## Search over biaxial strain in the (001) plane for a chosen minimum optical phonon frequency of Si5C3 (P-43m)

Search over biaxial strain in the (001) plane for Si5C3 (P-43m): the minimum optical phonon frequency should come to 247.05 cm⁻¹ within 0.10 cm⁻¹. Calculations: PBE, VASP. Calculations can be done at -3, -1.5, 0, +1.5 and +3 % only.

The first run, at -3 %, gives 239.39 cm⁻¹. The first run used a setting at one end of the available range, and its value came out too low. Only settings on one side remain, so the next run uses -1.5 %. It gives 243.91 cm⁻¹. The last two points put the target near -0.5 % on a straight line. Run at 0 %, the nearest available, gives 246.67 cm⁻¹. Continuing in the same direction to +1.5 % gives 247.04 cm⁻¹. Within tolerance at +1.5 % (247.04 cm⁻¹). Total: four runs.